The uniaxial stress of CdCN2 (R-3m) is to reach 1.10 GPa, within 0.10 GPa, by a suitable choice of strain along [11-20] under uniaxial stress. Calculations with PBEsol in VASP 6.6.1 find it. Only the settings -1.5, -0.75, +0.75 and +1.5 % can be used for runs.

We begin at -1.5 % and obtain -1.24 GPa. So far the result is too low, and more stretching needs more tensile stress. This points to +0.75 %, which gives 0.59 GPa.

The last two runs, joined by a straight line, meet the target at about +1.38 %. At +1.5 %, the nearest setting, the result is 1.16 GPa. This matches 1.10 GPa within the tolerance, which ends the search.